At which biaxial strain in the (0001) plane does the maximum zone-centre phonon frequency without LO shift of Al2SbAs (R3m) come to 343.6 cm⁻¹, within 0.6 cm⁻¹? This is found out here by a series of calculations with PBE, carried out in VASP 6.6.1. Calculations can be run only at the following settings: -1.6, -0.8, 0, +0.8 and +1.6 %.

At -1.6 %, the first run gives 352.4 cm⁻¹.

A value that is too high was found at the first setting, which lies at the edge of the available range. All remaining candidates are on one side of it. 0 % is therefore chosen, and the result is 346.1 cm⁻¹.

A linear estimate from the last two runs puts the target at about +0.63 %. Since the nearest setting that can be used is +0.8 %, the next run is made there. It gives 343.3 cm⁻¹.

The target is reached at +0.8 % with 343.3 cm⁻¹, and no further runs are needed.